The aim is to find the pressure at which Ti3Cu5Mo2 (P3m1) has a lattice parameter a of 2.64 Å, to within 0.01 Å. Runs are made with r2SCAN in VASP. The calculations are limited to 0, 5, 10 and 15 GPa, and no other settings are possible.

Run 1 is at 0 GPa. It gives 2.70 Å.

Current value: too high. Because pressure usually shortens the lattice parameters, the search moves toward 10 GPa. Result: 2.65 Å.

The result falls within the tolerance. No further runs are needed.